# Pressure and the lattice parameter a of MgGeN2 (R3m)

The runs below seek the pressure at which MgGeN2 (R3m) has a lattice parameter a of 3.140 Å, within 0.005 Å. All of them were carried out with PBEsol in GPAW. Because runs are possible only at 0, 5, 10 and 15 GPa, any setting outside this list lies beyond what the data set can address.

A first calculation at 5 GPa returns 3.168 Å. The value so far was too high, and since pressure usually shortens the lattice parameters, the search moved to 15 GPa, which gave 3.110 Å. Drawing a straight line through the two most recent results puts the target at about 9.8 GPa. The closest setting that can be used is 10 GPa, which gives 3.138 Å. With this the search was complete, since the result is within the tolerance.